The question addressed here is which of 11 sheets that contain tin reaches a minimum direct gap of 0.99 eV, allowing a deviation of 0.05 eV. Candidates were calculated singly with r2SCAN in VASP. Values of the mean nearest-neighbour distance from earlier calculations are available for all candidates and are shown in the table.

```
candidate	mean nearest-neighbour distance (Å)
ZnSnO2	2.0201
Sn2PNCl2	2.2290
HfSnS4	2.5470
SiSn2S6	2.3931
GaSnSbS4	2.6437
GeSnSe4	2.6030
ZnSnS2	2.4231
SnBiSbS4	2.7719
PtSnSe3S	2.5040
GeSnO4	1.9549
GeSnS4	2.4526
```

Among sheets that contain tin, a larger mean nearest-neighbour distance has in earlier results mostly gone together with a smaller minimum direct gap, and the search makes use of this.

The first candidate is ZnSnO2, whose minimum direct gap comes out as 1.36 eV.

As the result exceeds the target, the search moves to a larger mean nearest-neighbour distance. The next candidate, Sn2PNCl2 (2.2290 Å), yields 0.99 eV.

This is the crystal that was looked for, and the search concludes after two runs.